The question: which of 14 crystals with the Heusler structure has a maximum zone-centre phonon frequency without LO shift of 518.46 cm⁻¹, within 10.00 cm⁻¹? The maximum zone-centre phonon frequency without LO shift is calculated with r2SCAN in GPAW, for one candidate at a time.

Earlier calculations give the mean nearest-neighbour distance of each candidate. They are listed below.

| candidate | mean nearest-neighbour distance (Å) |
|---|---|
| MgIr2Si | 2.59 |
| LiAl2Ni | 2.53 |
| LiAl2Pd | 2.63 |
| LiAl2Cu | 2.60 |
| LiAg2Sb | 2.92 |
| Li2CdGe | 2.77 |
| Li2CdPb | 2.95 |
| Li2CdPd | 2.69 |
| LiCrRu2 | 2.51 |
| LiIn2Rh | 2.80 |
| TiCo2Bi | 2.66 |
| LiAl2Pt | 2.62 |
| MgAlIr2 | 2.63 |
| FeCo2Ge | 2.47 |

We use a rule from earlier results for crystals with the Heusler structure. A larger mean nearest-neighbour distance usually comes with a lower maximum zone-centre phonon frequency without LO shift. This guides the choice. Our first choice is Li2CdGe. The calculation gives 328.65 cm⁻¹. The value falls short. We choose LiCrRu2 next, since its mean nearest-neighbour distance, 2.51 Å, is smaller. It gives 517.12 cm⁻¹. This crystal meets the target of 518.46 cm⁻¹. The search is complete.